Here is a search problem. For LaAlO3 (cubic perovskite), at which share of La replaced by Y does the volume per atom come to 9.965 Å³ within 0.040 Å³? The runs use PBEsol in VASP. Keep in mind that results can be obtained for 0, 25, 50, 75 and 100 % only, so those are the settings we can check.

Our first try is at 0 %, and it comes out at 10.727 Å³. We began at one end of the range and got a value above the target. The search can only continue in one direction now. Trying 50 % gives 10.332 Å³.

The last two runs define a straight line that meets the target at around 96 %. At 100 %, the closest setting, we get 9.939 Å³. This is within the tolerance, so the search ends here.